Question: at which biaxial strain in the (0001) plane does the mean nearest-neighbour distance of AlIn3As4 (R3m) reach 2.551 Å, within 0.001 Å? Answered with PBE+D3(BJ) calculations in CP2K. Runs are limited to -2.4, -1.6, -0.8 and 0 %.

Starting at 0 %, the result is 2.577 Å. Current value: too high. It is known that stretching a crystal usually moves its atoms apart. This points to -0.8 % as the next setting, and it gives 2.568 Å. On a straight line through the last two runs, the target falls at about -2.31 %. The run at -2.4 %, closest to that, gives 2.551 Å. That is near enough to 2.551 Å, so the search ends after three runs.